**Screening crystals that contain boron by elastic constant C33**

The task is to find, among 10 crystals that contain boron, a crystal whose elastic constant C33 is 97 GPa within 10 GPa. Each candidate is calculated in turn with PBEsol, using VASP. Previous calculations supply the volume per atom for all candidates. They are collected in the following table.

```json
[
  {"candidate": "LuNi2B2C (I4/mmm)", "volume per atom (Å³)": 10.27},
  {"candidate": "InB3P4 (I-42m)", "volume per atom (Å³)": 14.31},
  {"candidate": "AlBBiAs (R3m)", "volume per atom (Å³)": 21.82},
  {"candidate": "VB2 (P6/mmm)", "volume per atom (Å³)": 7.68},
  {"candidate": "In2BAsP2 (I-4m2)", "volume per atom (Å³)": 20.83},
  {"candidate": "InB2P3 (I-4m2)", "volume per atom (Å³)": 15.31},
  {"candidate": "AlBP2 (P-4m2)", "volume per atom (Å³)": 15.71},
  {"candidate": "Hf3NbB8 (P6/mmm)", "volume per atom (Å³)": 9.56},
  {"candidate": "Al3BSb4 (P-4m2)", "volume per atom (Å³)": 26.30},
  {"candidate": "AlBPN (P3m1)", "volume per atom (Å³)": 11.43}
]
```

Among crystals that contain boron, a larger volume per atom mostly goes with a lower elastic constant C33, as earlier results show. The search uses this to pick candidates. Starting with AlBPN, the elastic constant C33 comes out as 392 GPa. The result is too high. With a larger volume per atom of 26.30 Å³, Al3BSb4 is next and gives 103 GPa. This is the crystal sought. It was found after two runs.